We are given 11 crystals that contain aluminium and wish to find one whose transverse speed of sound lies within 0.070 km/s of 4.717 km/s. The transverse speed of sound is computed for a single candidate at a time, with PBEsol in the unnamed code.

The known mean atomic masses of the candidates are these.

\begin{tabular}{lr}
\hline
candidate & mean atomic mass (u) \\
\hline
AlFeO3 (R32) & 26.2 \\
AlCuIrRu (P3m1) & 96.0 \\
Ti2NbAl5 (P4/mmm) & 40.4 \\
Al4CuIr5 (P4/mmm) & 113.3 \\
ZnAlPSe (R3m) & 50.6 \\
Al3Ga2InP6 (P3m1) & 43.4 \\
AlIn3N4 (R-3m) & 53.4 \\
Sc2AlC2 (I4/mmm) & 28.2 \\
TaVAl6 (P4/mmm) & 49.2 \\
AlGa2In3As2P4 (Cm) & 65.4 \\
Al2Ru (Cmcm) & 51.7 \\
\hline
\end{tabular}

For crystals that contain aluminium, earlier results indicate that the transverse speed of sound is mostly lower where the mean atomic mass is higher. We let this steer the search.

For the first candidate, Al4CuIr5, we obtain a transverse speed of sound of 3.015 km/s.

That is too low, so we turn to a crystal with a lower mean atomic mass: AlIn3N4, whose mean atomic mass is 53.4 u. It gives 3.785 km/s.

The target has not been reached, and so the next choice is AlFeO3, with a lower mean atomic mass (26.2 u). This gives 4.681 km/s.

This is the crystal that meets the target of 4.717 km/s, and we stop after three runs.